# A search among films with (11-20) faces that contain tellurium for a given electron affinity

We look for a crystal among 9 films with (11-20) faces that contain tellurium whose electron affinity is 3.49 eV, to within 0.04 eV. Each candidate is calculated in turn with r2SCAN, using the unnamed plane-wave code. The crystal structures used here had been relaxed beforehand with PBEsol.

Earlier calculations provide the band gap for every candidate, as summarised below.

| candidate | crystal structure | film | band gap (eV) |
|---|---|---|---|
| Zn2Cd2TeS3(11-20) | P3m1 | 6.1 Å | 2.268 |
| Hg5Te2Se2S(11-20) | R3m | 8.8 Å | 0.866 |
| ZnHgTeSe(11-20) | R3m | 4.3 Å | 1.915 |
| AlAuTe2(11-20) | P3m1 | 4.4 Å | 2.192 |
| Pb5TeSeS3(11-20) | R3m | 8.6 Å | 1.447 |
| Mn2TeSe(11-20) | R3m | 8.5 Å | 0.383 |
| ScZn2Te3H(11-20) | P-6m2 | 9.7 Å | 0.745 |
| ZnHg4Te4Se(11-20) | R3m | 9.0 Å | 1.029 |
| Pb3TeSeS(11-20) | P3m1 | 10.9 Å | 0.809 |

In earlier results for films with (11-20) faces that contain tellurium, crystals with a larger band gap were mostly found to have a smaller electron affinity. This is taken into account when selecting the next candidate.

1. Starting with Mn2TeSe(11-20), we obtain an electron affinity of 4.42 eV.
2. Since the value is too high, the next candidate is AlAuTe2(11-20), with a larger band gap of 2.192 eV. Its result is 3.52 eV.

This is the crystal that was looked for, so the search ends here.